Searching among crystals that contain sodium for a crystal with a set elastic constant C33

Among 12 crystals that contain sodium, I look for one whose elastic constant C33 is 54 GPa within 10 GPa. Each candidate gets its own MACE-MPA-0 calculation in MACE 0.3.16. The table gives the formation energy of each candidate, taken from earlier calculations.

| candidate | formation energy (eV/atom) |
|---|---|
| KNa2CuO2 (I4mm) | -1.2178 |
| NaInO (P4/mmm) | -1.0458 |
| Cs2K3NaTeO2 (P-4m2) | -1.0622 |
| NaTi2BiO6 (P4/mmm) | -2.5245 |
| NaLu2AgO4 (I-4m2) | -2.6834 |
| Na2AgSn (P6_3/mmc) | -0.1642 |
| NaLaRu2O6 (P4/mmm) | -1.7950 |
| Na2NbSbO6 (P4/mmm) | -2.1097 |
| NaAgS (I4/mmm) | -0.6291 |
| Na2Mn2BiAs (P4mm) | -0.1522 |
| NaLiNbO2 (P3m1) | -1.7478 |
| Na2Li2Ta3NbO12 (R3) | -2.7704 |

The choice follows what earlier results show for crystals that contain sodium, namely that the elastic constant C33 tends to fall as the formation energy rises.

I start with NaLiNbO2, which gives 126 GPa.

Above the target. A crystal with a higher formation energy comes next, KNa2CuO2 with -1.2178 eV/atom, giving 53 GPa.

That matches the target of 54 GPa within the tolerance, and I stop after two runs.